# Picking one of the crystals of three elements by its minimum direct gap

Out of 10 crystals of three elements, which has a minimum direct gap of 2.108 eV, within 0.060 eV? I computed candidates one after another with B3LYP in PySCF 2.15.1. Geometries come from an earlier relaxation with r2SCAN.

The mean atomic mass is already known for each candidate:

```
candidate	structure	mean atomic mass (u)
KSnI3	cubic perovskite	107.70
Cd3TeSe2	P3m1	103.80
CsSnI3	cubic perovskite	126.46
Si3Ge2Sn	P3m1	58.04
LiAlSi	half-Heusler	20.67
KClO3	R3m	24.51
AlB3As4	Amm2	44.89
LiAlSn	half-Heusler	50.88
TiCoSb	half-Heusler	76.19
AlTlS2	P6_3/mmc	73.87
```

For crystals of three elements, previous calculations show mean atomic mass and minimum direct gap mostly moving in opposite directions: a higher mean atomic mass, a smaller minimum direct gap. The choice follows from that.

LiAlSi goes first and gives a minimum direct gap of 2.839 eV. Since the value is too high, the next candidate is AlB3As4, whose mean atomic mass is higher (44.89 u). Result: 2.064 eV. This crystal fits, so the search stops.